For GaInN2 (P3m1), find the strain along [1-100] under uniaxial stress that gives a uniaxial stress of 3.35 GPa, within 0.50 GPa. Method PET-MAD-S 1.6, program UPET 0.3.1. Runs are possible only at -2.4, -1.2, +1.2 and +2.4 %.

Beginning at -1.2 %: -2.49 GPa. More stretching needs more tensile stress. With the value too low, this points to +1.2 %, which gives 2.30 GPa. The last step helped but fell short, so +2.4 % is next, giving 4.69 GPa. +1.2 % and +2.4 % are neighbouring settings, and the target of 3.35 GPa falls between their results, yet neither result is within tolerance. The search ends without a match. The closest result is 2.30 GPa, for +1.2 %. Linear interpolation puts the target at about +1.7 %.

All runs above are tabulated here in order of execution.

| strain (%) | uniaxial stress (GPa) |
|---|---|
| -1.2 | -2.49 |
| 1.2 | 2.30 |
| 2.4 | 4.69 |